### Which of the crystals of space group R-3m has the wanted effective hole mass?

Which of 13 crystals of space group R-3m has an effective hole mass of 0.422 mₑ, within 0.050 mₑ? We calculate the effective hole mass for one candidate at a time with PBE in SIESTA.

Earlier calculations give the band gap of each candidate, as listed below.

```
candidate   band gap (eV)
Mn2PCl              0.914
YAl4N5              0.422
BaHgSe2             1.715
Li7AuO4             2.539
Zr4HfO10            3.284
Li4AsF              1.283
Zn2Al3GaO8          3.416
Rb2Sn2O3            1.302
SrZn3O4             1.480
ScZn2Al3O8          3.523
ZrGe5N8             0.334
Mg4Zn3O7            1.959
BaHgS2              2.222
```

Looking at earlier results for crystals of space group R-3m, a larger band gap usually comes with a larger effective hole mass. The search makes use of this.

The search opens with BaHgSe2, and its effective hole mass is 0.756 mₑ. The last result is too high, which points to a crystal with a smaller band gap. For Mn2PCl, with 0.914 eV, we get 0.801 mₑ. The outcome for Mn2PCl runs against the rule of thumb, so the band gap cannot be all that matters. We proceed with the remaining candidates. With the result above the target, we try ZrGe5N8, whose band gap of 0.334 eV is smaller. Its result is 0.184 mₑ. A straight line through the last two results puts the target at a band gap of about 0.558 eV. Of the remaining candidates, YAl4N5 (0.422 eV) comes closest, and it gives 0.438 mₑ. It therefore matches the target of 0.422 mₑ, and the search is complete.